Finding the pressure that gives SnS2 (CdI2 type) a chosen volume per atom

Which pressure gives SnS2 (CdI2 type) a volume per atom of 22.48 Å³, within 0.05 Å³? We find out by calculation with PBE+D3 in CP2K 2026.2. Runs are available only at 0, 0.5, 1 and 1.5 GPa.

The first run, at 0 GPa, gives 23.21 Å³. So far the value is too high. We know that pressure lowers the volume per atom. The search therefore moves to 0.5 GPa. The result is 22.81 Å³.

Fitting a straight line to the last two runs gives about 0.91 GPa. So the next run is at 1 GPa. It gives 22.46 Å³. The target was 22.48 Å³. This result lies within the tolerance, so we stop after three runs.